The aim is to identify, among 15 crystals of space group I-4m2 that contain tellurium, one with an elastic constant C33 of 46 GPa (within 1 GPa), calculating candidates one after another with PET-MAD-S 1.6 in UPET. For reference, the table below lists the mean nearest-neighbour distance of all candidates, taken from earlier calculations.

```
candidate,mean nearest-neighbour distance (Å)
Zn3Te2Se,2.564
MgZn4Te5,2.664
Hg5TeSe4,2.705
MgZn4Te3Se2,2.577
Mg5TeSe4,2.606
Hg5TeS4,2.604
MgHg4Te3Se2,2.741
Mg3Te2Se,2.700
Be5TeS4,2.154
Mg5TeS4,2.496
Cd5TeSe4,2.680
Zn5TeSe2S2,2.425
ZnCd2Te3,2.749
ZnHg2Te3,2.751
Mg3Hg2Te5,2.808
```

In earlier results for crystals of space group I-4m2 that contain tellurium, a larger mean nearest-neighbour distance usually came with a lower elastic constant C33. Candidates were selected with this in mind. The search opens with Mg5TeSe4, whose elastic constant C33 comes out at 56 GPa. The value lies above the target. The search therefore moves to Cd5TeSe4, whose mean nearest-neighbour distance of 2.680 Å is larger, and obtains 56 GPa. As the value is above the target, ZnHg2Te3 is chosen next for its larger mean nearest-neighbour distance of 2.751 Å, and it gives 56 GPa. Too high. A crystal with a larger mean nearest-neighbour distance is chosen, Mg3Hg2Te5 (2.808 Å), and gives 46 GPa. Because this result lies within the tolerance, this crystal is the one sought, identified after four runs.